### Setting the work function of VC (rock salt) by varying the thickness of a film with (001) faces

The thickness of a film with (001) faces at which the work function of VC (rock salt) reaches 4.17 eV, within 0.02 eV, is sought by calculations with PBE in GPAW 26.7.0. No settings other than 4.2, 8.3, 12.5 and 16.6 Å were considered in the runs.

A first run at 12.5 Å gives 4.22 eV. With the value too high and only one run available, the direction is unknown. A second run is therefore made at 4.2 Å, giving 3.91 eV. As the target falls between the values obtained at 4.2 Å and 12.5 Å, 8.3 Å is chosen next, lying between them. The result is 4.16 eV. With this, the tolerance is satisfied. In total, three runs were made.